I want the pressure at which ScGaO3 (R3c) has a band gap of 6.417 eV, to within 0.030 eV. The runs are GLLB-SC calculations in GPAW. I did not relax the structures with the method used for these numbers. They were relaxed with PBE first. I can only run the calculations at 0, 2.5, 5, 7.5 and 10 GPa.

Starting point: 2.5 GPa, giving 6.234 eV. Too low. With a single run I cannot tell the direction, so I make a second run at 0 GPa, which gives 6.045 eV. A straight line through the last two runs reaches the target at about 4.9 GPa. The nearest available setting is 5 GPa, which gives 6.409 eV. That is inside the tolerance, and I need no further runs.